### Which of the crystals that contain aluminium has the wanted estimated Vickers hardness

Question: which of 11 crystals that contain aluminium has an estimated Vickers hardness of 3.9 GPa, within 0.1 GPa? We calculate the estimated Vickers hardness with PET-MAD-S 1.6+D3(BJ) in UPET 0.3.1, one candidate at a time.

Known volumes per atom of the candidates, from earlier calculations:

```
candidate       structure  volume per atom (Å³)
AlGa2In3P6             Cm                 22.65
Al4In3As2P5            Cm                 22.92
AlGaIn3Sb5             Cm                 32.00
AlGaIn2Sb4             Cm                 31.43
AlSb          zinc blende                 29.11
Al2In2SbAs2P           Pm                 26.02
Al2SbAs             P-4m2                 25.73
Al10GaBN12             P1                  9.97
AlIn6As7              R3m                 27.17
AlGa4As5              R3m                 22.47
AlAs             wurtzite                 22.61
```

Earlier results for crystals that contain aluminium show that those with a larger volume per atom mostly have a lower estimated Vickers hardness. That guides the choice here. First candidate: Al10GaBN12. Its estimated Vickers hardness comes out at 20.1 GPa. Too high, so we go to a larger volume per atom: AlGaIn2Sb4 (31.43 Å³), which gives 3.6 GPa. Since that is too low, we pick a crystal with a smaller volume per atom, namely AlSb at 29.11 Å³. It gives 4.0 GPa. That fits, so the search stops with this crystal after three runs.